# Targeting a given substitution energy within point defects in crystals that contain nitrogen

The search covers 13 point defects in crystals that contain nitrogen, looking for a substitution energy of −3.0 eV with a tolerance of 0.3 eV. Each candidate is calculated separately with MACE-MPA-0 in MACE. Values of the change in volume per atom, known from earlier calculations, are given for each candidate in the table below.

```
candidate,crystal structure,defect,change in volume (%)
Sc5InN6,Cmmm,"Ge-doped, cell of 24 atoms",6.874
Ti4C3N,R-3m,"B-doped, cell of 32 atoms",1.156
Y3SiBrN4,P-43m,"Sc-doped, cell of 36 atoms",-1.071
Sc3Al2N5,C2/m,"Y-doped, cell of 30 atoms",2.031
Hf3Si3N8,C2,"Ge-doped, cell of 28 atoms",1.519
Zr3HfN4,Pm-3m,"B-doped, cell of 32 atoms",0.900
Sc2GaIn2N5,R3m,"O-doped, cell of 40 atoms",0.370
Hf3TiN4,Pm-3m,"O-doped, cell of 32 atoms",0.410
Sc2GaN3,P-3m1,"In-doped, cell of 24 atoms",0.966
Al2GaN3,P3m1,"Hg-doped, cell of 48 atoms",1.688
Al3PN2,P3m1,"O-doped, cell of 24 atoms",1.315
Ga4PN3,P-43m,"Si-doped, cell of 32 atoms",3.223
Sc3GaN4,R-3m,"Co-doped, cell of 32 atoms",-0.842
```

Earlier results for point defects in crystals that contain nitrogen show that those with a larger change in volume per atom mostly have a higher substitution energy, and this guides the choice of candidates.

O-doped Al3PN2 comes first and gives −1.5 eV. Since the result exceeds the target, the next choice is O-doped Sc2GaIn2N5, whose change in volume per atom of 0.370 % is smaller. It yields −3.0 eV. With this result the crystal sought is found, and no further candidates are examined.